Here I looked for the biaxial strain in the (110) plane that gives Na2S (antifluorite) a mean nearest-neighbour distance of 2.7756 Å, allowing a deviation of 0.0040 Å. All runs used PBEsol in VASP 6.6.1. Keep in mind that we can only run the calculations at -3, -1.5, 0, +1.5 and +3 %, so the answer has to be one of those settings.

At +1.5 %, the starting point, the result is 2.8142 Å. The current result is too high, and stretching a crystal usually moves its atoms apart. Putting those two together, the next setting to try was 0 %. It gave 2.8114 Å. The direction was right and the step too small, so the next run goes further, to −1.5 %, with the result 2.7771 Å. That meets the target: at −1.5 % the value is 2.7771 Å, close enough to 2.7756 Å. It took three runs in all.